The question addressed was at what share of O replaced by S the lattice parameter a of PbO (single layer) would be 4.685 Å, with a tolerance of 0.050 Å. It was answered by a series of PBE calculations in VASP. The calculations were restricted to 0, 25, 50 and 75 %, and no other settings were available.

At 50 %, the initial calculation yielded 4.595 Å. This was lower than the target. A single result did not show in which direction to move, so the calculation was repeated at 25 %, which gave 4.310 Å. Since the previous step moved away from the target, the setting was changed to 75 %, on the opposite side. The result was 4.845 Å. Although the settings 50 % and 75 % were neighbours whose results enclosed the target of 4.685 Å, neither result fell within the tolerance. The nearest value, 4.595 Å, came from 50 %. A linear estimate between the two put the target at about 59 %.